At which biaxial strain in the (0001) plane does the density of NaN3 (R-3m) come to 1.80 g/cm³, within 0.01 g/cm³? This is determined from PET-OMAD-S calculations carried out in UPET 0.3.1. Runs can be performed at -1.6, -0.8, 0, +0.8 and +1.6 % and at no other settings.

Starting at -1.6 %, the calculation returns 1.89 g/cm³. The current value is too high. It is known that stretching a crystal usually lowers its density. The search therefore moves to -0.8 %, which yields 1.87 g/cm³.

The straight line through the two most recent results meets the target at roughly +2.00 %. At +1.6 %, the nearest setting that can be used, the calculation gives 1.80 g/cm³. The target, 1.80 g/cm³, is thus reached within the tolerance after three runs.

The table below lists every run from the preceding description, ordered by time of execution.

```
strain (%)  density (g/cm³)
-1.6                   1.89
-0.8                   1.87
1.6                    1.80
```